Exercise: searching crystals that contain scandium for a wanted effective hole mass

This example searches among 14 crystals that contain scandium. The goal is an effective hole mass of 2.42 mₑ, within 0.07 mₑ. Each run calculates one candidate with PBEsol in VASP 6.6.1. From earlier calculations, each candidate has a known band gap. The table gives them.

\begin{tabular}{lr}
\hline
candidate & band gap (eV) \\
\hline
ScTaO4 (I4\_1md) & 3.168 \\
Sc4AlGa3In2N10 (Cm) & 0.912 \\
Ba3Sc2S6 (I4/mmm) & 0.957 \\
ScInN2 (Pmc2\_1) & 1.714 \\
Sc6InN7 (C2/m) & 0.431 \\
YScGa4N6 (Cm) & 2.666 \\
ScGaBN3 (P-3m1) & 0.686 \\
Sc2AlGa4InAs8 (Pm) & 0.475 \\
LaSc3Bi2O9 (Cm) & 2.279 \\
BaCaScTaO6 (F-43m) & 3.094 \\
BaSc2B2O7 (R32) & 4.272 \\
Sc2AlInN4 (Cm) & 1.246 \\
Sc9AlIn2N12 (C2/m) & 0.556 \\
LaScIn2O6 (P-6m2) & 1.072 \\
\hline
\end{tabular}

To choose, we look at earlier results for crystals that contain scandium. There, a larger effective hole mass mostly goes with a larger band gap.

For LaScIn2O6, the first candidate, we get 0.91 mₑ.

This is too low. So we pick a crystal with a larger band gap: BaSc2B2O7, with 4.272 eV. It gives 2.46 mₑ.

The search ends here, since this crystal is the one we looked for.